To find which of 11 crystals of four elements has a density within 0.100 g/cm³ of 3.354 g/cm³, I calculated the candidates in turn with r2SCAN, using VASP 6.6.1. These are the candidates, each with its known mean atomic mass:

```
candidate	mean atomic mass (u)
CsSr2AsCl2 (P-6m2)	75.7
Si4GeSnO12 (C2)	27.5
LaAgSO (P3m1)	73.7
ScAl2GaP4 (P4/mmm)	36.6
Ba2Ag2BiSb (P-6m2)	136.9
MgScGaC2 (P-4m2)	32.6
ScAl2GaS6 (R3)	36.1
CsRbPt3S4 (Cmcm)	103.5
ZnSn2PbO6 (R3)	60.6
Na2GaInS4 (I-4)	44.8
TaNbAl2O8 (Immm)	38.0
```

Among crystals of four elements, a higher mean atomic mass has mostly gone with a higher density in earlier results. I let that steer which candidate to try.

1. The first candidate was CsSr2AsCl2. Its density is 3.643 g/cm³.
2. The result exceeded the target, and a candidate with a lower mean atomic mass was chosen, LaAgSO at 73.7 u. This gave 5.544 g/cm³.
3. With LaAgSO I ended up further from the target, which the rule of thumb didn't predict. Other factors besides mean atomic mass must matter. I kept going. Since the value is above the target, MgScGaC2 is chosen for its lower mean atomic mass (32.6 u). Result: 3.719 g/cm³.
4. That was too high. I tried Si4GeSnO12 next, with a mean atomic mass of 27.5 u, which is lower, and found 3.394 g/cm³.

So this is the crystal I was looking for, and I stopped after four runs.